# Searching crystals that contain aluminium for a target minimum direct gap

We are looking among 14 crystals that contain aluminium for one with a minimum direct gap of 2.641 eV, give or take 0.080 eV. Candidates are calculated one by one with PW91 in GPAW. The crystal structures had been relaxed beforehand with PBE.

Here is the known mean atomic mass for every candidate.

```
candidate           mean atomic mass (u)
Al6Cd4SO12 (I-43m)                 36.33
AlInB2N4 (P3m1)                    27.43
AlGa2InO6 (Cm)                     37.72
AlInCu2O4 (P-3m1)                  41.61
Al3Ga2As2P3 (Imm2)                 46.32
YScAl2O6 (P-3m1)                   28.38
ScAl2InN4 (I-4)                    33.72
ScAl2GaN4 (Cm)                     28.08
Al2GaAs2P (P3m1)                   50.75
Al3BiAs2O12 (C2)                   35.10
Al2S3 (R-3)                        30.03
Al2GaInO6 (R3)                     33.45
LaTiAlSnO6 (F-43m)                 42.85
Al5Ga2BN8 (P3m1)                   24.83
```

Earlier results for crystals that contain aluminium show that a higher mean atomic mass mostly goes with a smaller minimum direct gap. We use that to guide the choice.

Starting with LaTiAlSnO6, we get a minimum direct gap of 2.160 eV. The result is below target, so a lower mean atomic mass is called for. AlGa2InO6 has 37.72 u and comes out at 1.736 eV. Against the rule of thumb, AlGa2InO6 ends up further from the target. Mean atomic mass is only part of the picture, so the search goes on. We fell short, so the next pick has a lower mean atomic mass. That is YScAl2O6, with 28.38 u, giving 4.165 eV. Linear estimate from the last two results: a mean atomic mass of about 34.24 u. Among the candidates left, ScAl2InN4 is closest (33.72 u) and gives 2.674 eV. The search is done, since this crystal is the match. Total: four runs.